Calculations with PBE in CP2K were used to locate the pressure at which the mean nearest-neighbour distance of NbAl2 (I4/mmm) came to 2.72 Å, within 0.01 Å. Only the settings 0, 3, 6 and 9 GPa were available for the calculations.

A first calculation was performed at 0 GPa and yielded 2.74 Å. The result was too high, so the next setting was taken on the side indicated by the relation that pressure usually brings the atoms closer together. 6 GPa was then calculated, giving 2.70 Å. A linear estimate based on the last two runs gave about 3.0 GPa, and the next calculation was made at the nearest setting, 3 GPa. It gave 2.72 Å. The target of 2.72 Å was thus met within the tolerance, and no further runs were made.